Finding, among crystals that contain oxygen, a crystal that meets a required minimum direct gap

Which of 14 crystals that contain oxygen has a minimum direct gap of 7.60 eV, within 0.10 eV? Calculations with LDA in Elk 10.4.9 answer this, one candidate at a time. The geometries on which these values rest were obtained earlier by relaxation with r2SCAN. The candidates are listed below together with their mean atomic mass, which is known already.

\begin{tabular}{lr}
\hline
candidate & mean atomic mass (u) \\
\hline
LuGaO3 (R-3c) & 59 \\
K2Na2I2O (I4/mmm) & 56 \\
YScO3 (R-3c) & 36 \\
TiO2 (rutile) & 27 \\
Sr2TiO4 (I4/mmm) & 41 \\
Bi2O3 (P-3m1) & 93 \\
YScO3 (R-3) & 36 \\
LuGaO3 (R3m) & 59 \\
LaScO3 (P3m1) & 46 \\
BeO (zinc blende) & 13 \\
PbTiO3 (cubic perovskite) & 61 \\
Cs2O (R-3m) & 94 \\
BaTiO3 (P4mm) & 47 \\
NbAlO4 (P-4m2) & 31 \\
\hline
\end{tabular}

Earlier results for crystals that contain oxygen show that those with a higher mean atomic mass mostly have a smaller minimum direct gap. This guides the choice among the candidates. For the first candidate, LaScO3, the minimum direct gap is found to be 3.65 eV. This is too low, so a crystal with a lower mean atomic mass comes next: BeO, whose mean atomic mass is 13 u. It gives 7.55 eV. The value lies within the tolerance, so this is the crystal the search was meant to find.